The question is which of 9 crystals of space group P-43m that contain silicon has a formation energy of −0.951 eV/atom, within 0.050 eV/atom. I calculated the formation energy one candidate at a time with r2SCAN in VASP. The table below lists the volume per atom of every candidate, as known from earlier calculations.

| candidate | volume per atom (Å³) |
|---|---|
| Nb4Co4SiGe3 | 15.03 |
| Si3Sb4 | 28.13 |
| Si3P4 | 18.69 |
| Zr3SiO8 | 10.61 |
| Ti4PdPt3Si4 | 16.81 |
| Pt4Si3Ge5 | 17.33 |
| Si3As4 | 21.60 |
| Si3Bi4 | 31.33 |
| Si3Ge4Sn | 23.07 |

For crystals of space group P-43m that contain silicon, earlier results show that those with a larger volume per atom mostly have a higher formation energy, so I used that to guide the choice.

First I calculated Si3As4 and got −0.053 eV/atom.

With the value too high, the next candidate is Ti4PdPt3Si4, with a smaller volume per atom (16.81 Å³). It yields −0.974 eV/atom.

That matches −0.951 eV/atom, so this is the crystal I was after, found in two runs.